Among 11 crystals that contain indium, we looked for a minimum direct gap of 2.8 eV, within 0.1 eV. The minimum direct gap was computed with LAK in VASP 6.6.1 for one candidate at a time. We took the structures from earlier relaxations with PBEsol.

The table lists the mean atomic mass of each candidate, which was already known.

```
candidate,structure,mean atomic mass (u)
GaInN2,Pmc2_1,53.1
InAlN2,Cmmm,42.5
In2CuPS2,I-4m2,64.7
In2O3,R3m,55.5
GaIn2Sb3,I-4m2,110.8
GaIn4Sb2P3,Cm,86.5
Sc2Al3In3O12,R3,35.4
ScIn3Cd2O8,R-3m,53.0
Sc3InN4,Pmmm,38.2
NaInO2,R-3m,42.5
AlInO3,R3c,38.0
```

Earlier results for crystals that contain indium show that those with a higher mean atomic mass mostly have a smaller minimum direct gap. We used this to guide the choice.

We began with ScIn3Cd2O8, which gives 2.3 eV. To raise the result, we chose InAlN2, whose mean atomic mass is lower (42.5 u). This gives 2.8 eV. The result lies within the tolerance. This crystal is the one sought for a target of 2.8 eV, found after two runs.